Strain along [0001] under uniaxial stress required for a target volume per atom in ZrTi2N3 (P-3m1)

At which strain along [0001] under uniaxial stress does the volume per atom of ZrTi2N3 (P-3m1) come to 10.070 Å³, within 0.005 Å³? Calculations with PET-OMAD-S in UPET are used to answer this. Only the following settings can be computed: -1.5, -0.75, 0, +0.75 and +1.5 %.

A first run at 0 % yields 10.115 Å³. The last result is too high. Given that stretching a crystal usually gives it more volume, the search moves to −0.75 %. This setting yields 10.090 Å³.

A linear estimate based on the last two runs gives roughly −1.35 %. The next run uses −1.5 %, nearest to that, and yields 10.067 Å³. The value falls inside the tolerance, which ends the search.